For CdHg5Te6 (C2), the biaxial strain in the (001) plane was sought at which the density equalled 7.42 g/cm³ to within 0.02 g/cm³. All runs used PET-OMat-S in UPET 0.3.1. Runs were possible only at 0, +1, +2 and +3 %.

The starting point was +1 %. The result was 7.63 g/cm³. The last result was too high. The next setting, +3 %, was chosen on the side indicated by the fact that stretching a crystal usually lowers its density. It gave 7.41 g/cm³. The tolerance was met, and the search ended here.